This search concerns GaInN2 (P6_3mc). We want its volume per atom to come to 12.131 Å³, within 0.030 Å³, by choosing the pressure. Each setting is calculated with PBEsol in VASP 6.6.1. The calculations can be done only at 0, 2, 4, 6 and 8 GPa.

The first setting tried is 0 GPa. It yields 12.582 Å³. Our value is too high. It is known that pressure lowers the volume per atom. This points to 4 GPa as the next setting. With 4 GPa, the value is 12.266 Å³. By a straight line through the last two points, the target lies at about 5.7 GPa. We run at 6 GPa, the nearest setting. This gives 12.121 Å³. The result agrees with 12.131 Å³ within the tolerance. The search ends after three runs.

The next table collects the runs described so far. They are listed in the order they were made.

```
pressure (GPa)  volume per atom (Å³)
0                             12.582
4                             12.266
6                             12.121
```